### Finding the pressure that gives Ag2PSe (R-3m) a chosen Fermi velocity

This section determines the pressure that brings the Fermi velocity of Ag2PSe (R-3m) to 7.573 ×10⁵ m/s within 0.020 ×10⁵ m/s. The calculations use PBEsol in VASP 6.6.1. Our calculations admit no settings other than 0, 2.5, 5 and 7.5 GPa.

A first calculation at 0 GPa returns 7.239 ×10⁵ m/s.

The search begins at one end of the available settings. The result lies below the target, which points the search inward. The run with 5 GPa follows and gives 7.576 ×10⁵ m/s. This meets the target 7.573 ×10⁵ m/s within the tolerance and ends the search after two runs.